Objective: find the biaxial strain in its plane at which the mean nearest-neighbour distance of WMoO6 (single layer) reaches 1.796 Å within 0.002 Å. Each run is a PET-OMAD-S calculation in UPET. Runs are available only at the following settings: -2.4, -1.2, 0, +1.2 and +2.4 %.

Run 1, at 0 %: 1.801 Å. The current result is too high. It is known that stretching a crystal usually moves its atoms apart. Accordingly, -2.4 % is chosen next. Result: 1.787 Å.

The last two results, joined by a straight line, put the target near -0.9 %. The run is made at -1.2 %, the closest available setting, and gives 1.793 Å. Between -1.2 % and 0 %, two neighbouring settings, the computed value passes through the target of 1.796 Å. Neither run lies within the tolerance, however. The nearest value, 1.793 Å, belongs to -1.2 %. A linear fit through both results reaches the target at about -0.7 %.